Finding the strain along [001] under uniaxial stress that gives BaSrZr2O6 (Pmm2) a target minimum direct gap

This workflow looks for the strain along [001] under uniaxial stress that brings the minimum direct gap of BaSrZr2O6 (Pmm2) to 3.31 eV, with a tolerance of 0.02 eV. The calculations use PBEsol in VASP. The set of settings for which runs can be carried out is fixed to -3, -1.5, 0, +1.5 and +3 %.

Starting at 0 %, the calculation returns 3.47 eV.
The value so far is too high, but one run gives no direction. A second run at +1.5 % gives 3.57 eV.
From the last two runs, a linear estimate puts the target at about −2.4 %. The run is made at −3 %, the nearest available setting, and gives 3.30 eV.
This value matches 3.31 eV within the tolerance, which ends the search.